Target for this search: an in-plane stress of 1.673 GPa for Si5Sn (P3m1), within 0.400 GPa, set by choosing the biaxial strain in the (0001) plane. The runs are done with GFN1-xTB in tblite 0.8.0. The available settings are -2.4, -1.2, +1.2 and +2.4 %, and runs at settings in between are not possible.

A first run at −1.2 % comes out at −1.921 GPa. So far the result is too low. It is known that more stretching needs more tensile stress. Following this, the search moves to +1.2 % and obtains 1.724 GPa. Here the result falls within the tolerance around the target 1.673 GPa, and the search ends. For exactly 1.673 GPa, the interpolated setting is about +1.17 %.